**Tuning the transverse strain of Li3AlMo2As2O14 (P-1) by strain along [001] under uniaxial stress**

The strain along [001] under uniaxial stress at which the transverse strain of Li3AlMo2As2O14 (P-1) equals 0.54 % within 0.05 % is sought. Calculations are carried out with PBE in VASP. Runs are possible at the following settings only: -2.4, -1.2, +1.2 and +2.4 %.

The first run is made at +2.4 % and gives -0.46 %.

Because a crystal that is stretched in one direction usually shrinks across it and the current value is too low, +1.2 % is chosen for the next run. It yields -0.24 %.

A straight line through the last two runs reaches the target at about -3.1 %. The nearest available setting, -2.4 %, is used next and gives 0.52 %.

This is within the tolerance around the target of 0.54 %, and the search is ended after three runs.